The effective hole mass of Li2CdSnS4 (Pmn2_1) should come to 0.540 mₑ, within 0.004 mₑ. I search over the biaxial strain in the (001) plane, with LDA in VASP 6.6.1. The geometries come from an earlier PBEsol relaxation. Only 0, +1.2, +2.4 and +3.6 % can be computed, so I stay with those.

First run, at 0 %: 0.714 mₑ. Since the first run sat at an extreme setting and gave too high a value, only one direction is left to search. The next run used +1.2 %. It gave 0.568 mₑ.

Right way, too small a step. I try +2.4 %, which gives 0.550 mₑ. A straight line through the last two runs reaches the target at about +3.1 %. The nearest setting available is +3.6 %, which gives 0.540 mₑ. That is within the tolerance, so I stop here.